For Ba3ZrHf2O9 (P4/mmm), we look for the strain along [001] under uniaxial stress that gives a uniaxial stress of −4.61 GPa within 0.90 GPa. The uniaxial stress is calculated with PET-MAD-S 1.6+D3(BJ), using UPET. Only the following settings can be used in a run: -3, -1.5, +1.5 and +3 %.

The first run, at +3 %, gives 7.75 GPa.

At this point the result is too high. It is known that more stretching needs more tensile stress. Applying this, the next setting is −1.5 %, and the run gives −5.01 GPa.

The result meets the target of −4.61 GPa within the tolerance. The search stops here.